## Matching a wanted transverse speed of sound within crystals of the Cu3Au type

The question here is which of 8 crystals of the Cu3Au type has a transverse speed of sound of 2.29 km/s, within 0.04 km/s. We calculate the transverse speed of sound for one candidate at a time, using LDA in Quantum ESPRESSO.

The table below gives the mean nearest-neighbour distance for each candidate, taken from earlier calculations.

```
candidate  mean nearest-neighbour distance (Å)
ScPd3                                   2.7606
NbIr3                                   2.7291
TiIr3                                   2.6934
NiMo3                                   2.6875
ScPt3                                   2.7707
SrLa3                                   3.6829
Mg3Sb                                   3.1215
AgMo3                                   2.7717
```

In crystals of the Cu3Au type, as earlier results show, the transverse speed of sound mostly decreases as the mean nearest-neighbour distance becomes larger. This served as our guide in the search.

Our first candidate, AgMo3, gives a transverse speed of sound of 3.08 km/s. The result is above the target. We therefore pick Mg3Sb, whose mean nearest-neighbour distance is larger at 3.1215 Å, and obtain 2.28 km/s. Since this crystal meets the target, we stop here.